**Search among crystals of three elements for a specified volume per atom**

Calculations with SevenNet-0 in SevenNet 0.13.0 were performed for one candidate at a time, in order to identify among 8 crystals of three elements one whose volume per atom is 25.73 Å³, within 0.60 Å³. The following table gives the known mean atomic mass of every candidate.

| candidate | structure | mean atomic mass (u) |
|---|---|---|
| ZrSiSe4 | I4_1/amd | 72.5 |
| MnFe3Ni4 | I4/mmm | 57.2 |
| Mn2AlB2 | Cmmm | 31.7 |
| Al4CuPt | I422 | 61.1 |
| NdRuO3 | cubic perovskite | 58.7 |
| La4BiSb3 | Pm-3m | 141.2 |
| HfSi3O8 | C2 | 32.6 |
| Ti3MoSi8 | Amm2 | 38.7 |

For crystals of three elements, earlier results indicate that the volume per atom is mostly larger where the mean atomic mass is higher. This was taken into account when the candidates were chosen.

A value of 15.69 Å³ was obtained for the first candidate, Al4CuPt.

A crystal with a higher mean atomic mass was needed after this low value, and ZrSiSe4, at 72.5 u, was calculated, giving 25.68 Å³.

This crystal was therefore identified as the one sought, after two runs.